## The hunt through crystals of space group Pm for a given Debye temperature

One by one, 13 crystals of space group Pm can be calculated with PET-OMAD-S in UPET. The question is which of them has a Debye temperature of 208 K, within 10 K.

The following table lists the volume per atom of the candidates, known from earlier calculations.

| candidate | volume per atom (Å³) |
|---|---|
| Sc2ZnSnN4 | 13.77 |
| Mg3CdHgSe4S | 26.31 |
| HfPt3Si4 | 15.71 |
| Al5In3Sb3As2P3 | 25.86 |
| SiGe4SnN8 | 12.55 |
| Ga5InSb2As4 | 25.46 |
| Cd4Te2SeS | 30.17 |
| ZrHf3Ti2N6 | 10.79 |
| In8As7P | 27.89 |
| Cd6Te3Se2S | 30.38 |
| Mg6Te3Se2S | 28.76 |
| Ti2PtMoSi4 | 14.34 |
| ZrTiPd2Si4 | 15.38 |

The search is guided by earlier results for crystals of space group Pm, in which a larger volume per atom usually came with a lower Debye temperature. Calculated first, Ga5InSb2As4 yields a Debye temperature of 262 K. Since the result is too high, the search turns to In8As7P, whose volume per atom is larger at 27.89 Å³. Its result is 241 K. The value is above the target, so the next choice is Cd4Te2SeS, with a larger volume per atom of 30.17 Å³, and it gives 171 K. A straight line through the last two results puts the target at a volume per atom of about 28.96 Å³. Of the crystals left, Mg6Te3Se2S comes nearest, at 28.76 Å³, and gives 213 K. That matches the target of 208 K within the tolerance, so the search ends with this crystal.